One candidate at a time, the formation energy of 10 crystals that contain hafnium is calculated with PBE in the unnamed code until one comes to -0.86 eV/atom, within 0.10 eV/atom.

For all candidates, the mean atomic mass is known beforehand:

<table>
<tr><th>candidate</th><th>structure</th><th>mean atomic mass (u)</th></tr>
<tr><td>SrZrHfPbO6</td><td>I-4</td><td>66.05</td></tr>
<tr><td>HfNbCN</td><td>R3m</td><td>74.35</td></tr>
<tr><td>Sr2HfSnO6</td><td>P4/mmm</td><td>56.84</td></tr>
<tr><td>Zr4HfO10</td><td>I4/m</td><td>46.89</td></tr>
<tr><td>ZrHf4Ta3Si8</td><td>Pmm2</td><td>98.29</td></tr>
<tr><td>Sr2ZrHfO6</td><td>Fm-3m</td><td>54.09</td></tr>
<tr><td>YZr2Hf</td><td>P3m1</td><td>112.46</td></tr>
<tr><td>HfTaC2</td><td>R-3m</td><td>95.87</td></tr>
<tr><td>ZrHf2SnSe8</td><td>I-42m</td><td>99.89</td></tr>
<tr><td>Hf3NbO8</td><td>Amm2</td><td>63.03</td></tr>
</table>

The choice follows a trend seen in earlier results for crystals that contain hafnium: where the mean atomic mass is higher, the formation energy is mostly higher.

1. The first candidate is HfNbCN, with a calculated formation energy of -1.11 eV/atom.
2. Too low. The next choice is HfTaC2, whose mean atomic mass is higher at 95.87 u. It yields -0.86 eV/atom.

This crystal meets the criterion, so no further candidates are checked.